To see where the transverse strain of Mg4MnO5 (R-3m) comes to -0.184 % within 0.040 %, I varied the strain along [0001] under uniaxial stress and calculated each case with rigid-ion Morse in LAMMPS. I can't choose the setting freely. The runs can be done at -1.6, -0.8, +0.8 and +1.6 % and at no other values.

The first calculation was at -1.6 %. It came out at 0.412 %. The last result was too high, and since a crystal that is stretched in one direction usually shrinks across it, +0.8 % was the sensible next setting. That run gave -0.189 %. This meets the target of -0.184 % within the tolerance, and I ended the search after two runs. Exactly -0.184 % should be reached near +0.780 %, interpolating between the results.